For a set of 10 crystals of space group P4/nmm, the task is to find one with a volume per atom of 15.67 Å³, within 0.40 Å³. Candidates are calculated one by one with PBEsol in VASP 6.6.1. The following table gives the known mean atomic mass of each candidate.

```
candidate  mean atomic mass (u)
TiCuW                     98.42
CeIr2P2                  117.30
NdAuSO                    97.32
CeCuSb2                  111.80
TaPt                     188.01
NiRuSi4                   45.35
ZrCuSi2                   52.73
PrTaTe                   149.82
AlAuSeO                   79.73
SmBiTe                   162.31
```

Among crystals of space group P4/nmm, a higher mean atomic mass has mostly come with a larger volume per atom in earlier results. The search used this to decide which candidate to try.

ZrCuSi2 is calculated first, with a result of 15.13 Å³.

The value lies below the target. The next candidate, AlAuSeO, has a higher mean atomic mass of 79.73 u and gives 15.92 Å³.

This is within the tolerance, and the search ended after two runs with this crystal.